We want the biaxial strain in the (111) plane that brings the Fermi velocity of Ag (fcc) to 13.945 ×10⁵ m/s, allowing 0.008 ×10⁵ m/s either way. Calculations with PBEsol in Elk 10.4.9 settle this. For the structures, we relied on a prior relaxation with r2SCAN. The workflow supports runs at -1.5, -0.75, 0, +0.75 and +1.5 % and at no other settings.

To begin with, we calculate at 0 % and get 14.006 ×10⁵ m/s.

The result is too high, and with just one run the direction is unclear. We therefore try -0.75 %, which gives 14.045 ×10⁵ m/s.

A straight line through the last two runs reaches the target at about +1.17 %. The nearest available setting is +1.5 %, which gives 13.926 ×10⁵ m/s.

Since the target falls between the runs at 0 % and +1.5 %, the next run is at +0.75 %, in between. That gives 13.967 ×10⁵ m/s.

No available setting meets the target. The neighbouring settings +0.75 % and +1.5 % bracket 13.945 ×10⁵ m/s, yet both miss the tolerance. Of the two, +1.5 % comes closest at 13.926 ×10⁵ m/s, and linear interpolation puts the target at about +1.15 %.